**Progress on finding the biaxial strain in the (001) plane that gives Ga4SbAs2P (P-42m) the wanted volume per atom**

We have been determining, by calculation with PET-OMAD-S in UPET, which biaxial strain in the (001) plane gives Ga4SbAs2P (P-42m) a volume per atom of 23.835 Å³ to within 0.030 Å³. Only the settings 0, +1, +2 and +3 % were available for runs, and no values between them have been computed.

We began at 0 % and obtained 23.384 Å³. The value obtained so far was too low, and since stretching a crystal usually gives it more volume, the search moved to +1 %, which gave 23.622 Å³. Drawing a straight line through the two most recent results puts the target near +1.9 %. We therefore chose +2 %, which is as close as the settings allow, and found 23.846 Å³. The result matches the target of 23.835 Å³ within the tolerance, and with three runs made the search was finished.

The following table gathers the runs covered so far and keeps them in the order in which they were done.

```
strain (%),volume per atom (Å³)
0,23.384
1,23.622
2,23.846
```